**Selecting among crystals with the rock-salt structure by elastic constant C44**

The search covers 11 crystals with the rock-salt structure, looking for an elastic constant C44 of 31.2 GPa with a tolerance of 3.0 GPa. Each candidate is calculated separately with CHGNet 0.3.0 in the chgnet package. The table below lists the mean nearest-neighbour distance of every candidate, taken from earlier calculations.

```
candidate	mean nearest-neighbour distance (Å)
PbSe	3.1088
ScP	2.6676
TaC	2.2424
HfC	2.3251
GeC	2.1757
MoC	2.1894
VC	2.0815
ThN	2.5858
PbS	3.0057
TiN	2.1238
SnSe	3.0307
```

The choice is guided by earlier results for crystals with the rock-salt structure: in these, a larger mean nearest-neighbour distance mostly comes with a lower elastic constant C44.

HfC comes first and gives 82.2 GPa. This is too high, so a crystal with a larger mean nearest-neighbour distance is next: PbS, with 3.0057 Å. It gives 5.9 GPa. The last two results, taken along a straight line, suggest a mean nearest-neighbour distance of roughly 2.7800 Å. Among the candidates left, ScP with 2.6676 Å is the closest match and gives 29.5 GPa. This is the crystal that matches 31.2 GPa, found after three runs.